The task is to find, among 16 films that contain indium, one with a surface energy of 0.905 J/m², give or take 0.020 J/m². Candidates are calculated one by one with PET-OMAD-S in UPET. For each candidate, the mean nearest-neighbour distance has already been calculated. Those values are as follows.

| candidate | crystal structure | film | mean nearest-neighbour distance (Å) |
|---|---|---|---|
| AlIn4As5(11-20) | R3m | 8.6 Å | 2.5702 |
| GaIn2AsP2(010) | Imm2 | 6.2 Å | 2.4802 |
| LiInTe2(110) | I-42d | 4.6 Å | 2.8062 |
| Ga2In3P5(100) | I-4m2 | 4.0 Å | 2.3923 |
| Ga3In2As4P(11-20) | R3m | 4.1 Å | 2.4241 |
| GaInN2(010) | Cm | 10.1 Å | 1.9609 |
| AlIn5As6(010) | Cm | 6.4 Å | 2.5698 |
| InN(001) | rock salt | 7.0 Å | 2.3006 |
| Ga2InAs2P(100) | Imm2 | 4.1 Å | 2.3879 |
| Ga2InP3(100) | Imm2 | 7.9 Å | 2.3655 |
| AlIn2Sb2N(100) | I-4m2 | 4.1 Å | 2.3562 |
| Al3In(0001) | P6_3/mmc | 10.3 Å | 2.9049 |
| In3AsN2(100) | Imm2 | 5.6 Å | 2.1920 |
| GaInP2(11-20) | P3m1 | 6.1 Å | 2.3792 |
| AlIn4AsP4(11-20) | R3m | 4.1 Å | 2.4501 |
| InCuTe2(010) | C2/m | 4.1 Å | 2.4964 |

For films that contain indium, past results indicate that the mean nearest-neighbour distance and the surface energy tend to move in opposite directions. A larger mean nearest-neighbour distance therefore points to a lower surface energy, which informs the next choice. The first candidate is Ga2In3P5(100), with a surface energy of 0.628 J/m². The last result is too low. Going to a smaller mean nearest-neighbour distance means In3AsN2(100), with 2.1920 Å, and its result is 0.896 J/m². That settles it: this is the crystal that meets the target of 0.905 J/m².